This search looks for the biaxial strain in the (001) plane that brings the density of ZrN (rock salt) to 7.04 g/cm³ within 0.02 g/cm³, using SIESTA 5.4.2 with PBE. You can choose from 0, +1, +2 and +3 %. Other settings cannot be run.

At +2 %, the first calculation comes out at 6.93 g/cm³.

So far the value is too low, and stretching a crystal usually lowers its density. That points to +1 % as the next setting, and it gives 7.04 g/cm³. Since the value is within the tolerance, the workflow stops at this point.